The thickness of a film with (001) faces at which ScN (rock salt) attains a prescribed mean nearest-neighbour distance

At which thickness of a film with (001) faces does the mean nearest-neighbour distance of ScN (rock salt) come to 2.1580 Å, within a tolerance of 0.0010 Å? Calculations with LDA, carried out in the unnamed plane-wave code, are used to answer this. Runs were possible at 6.8, 11.3, 15.8 and 20.3 Å only, and the discussion below is confined to these settings.

Beginning at 20.3 Å, the first run returns 2.1849 Å. The value obtained at the extreme setting used first is too high. This leaves only the settings on one side to be examined, beginning with 11.3 Å, for which the calculation gives 2.1649 Å. The previous step brought the value closer to the target without reaching it. Continuing in the same direction, a run at 6.8 Å yields 2.1585 Å. The value of 2.1585 Å obtained at 6.8 Å meets the target. The search thus concludes after three runs.